**Search of crystals of space group Pm that contain platinum by density**

Which of 12 crystals of space group Pm that contain platinum has a density of 10.307 g/cm³, within 0.200 g/cm³? The density is calculated for one candidate at a time, with PBE in VASP. The table below gives the known mean atomic mass of each candidate.

| candidate | mean atomic mass (u) |
|---|---|
| Pt8Si3Ge | 143.1 |
| Fe2Ni8PdPt | 73.6 |
| Pt3IrSi2Ge2 | 122.4 |
| CoPt7Si8 | 103.1 |
| Ti4PtSi3 | 58.9 |
| NiAgPt2Si4 | 83.6 |
| HfCo2PtSi4 | 75.5 |
| Pt8Si7Ge | 114.4 |
| Pt7IrSi8 | 111.4 |
| Ni3Pt5Si6Ge2 | 91.6 |
| NiPtRu2Si4 | 71.0 |
| NiPd2PtSi4 | 72.4 |

The rule for crystals of space group Pm that contain platinum is simple. A higher mean atomic mass mostly comes with a higher density. So mean atomic mass guides the search. We begin with Pt7IrSi8 and get 12.157 g/cm³. Above the target. The next candidate, Ni3Pt5Si6Ge2, has a lower mean atomic mass of 91.6 u. It gives 10.444 g/cm³. This crystal matches the target. The search ends.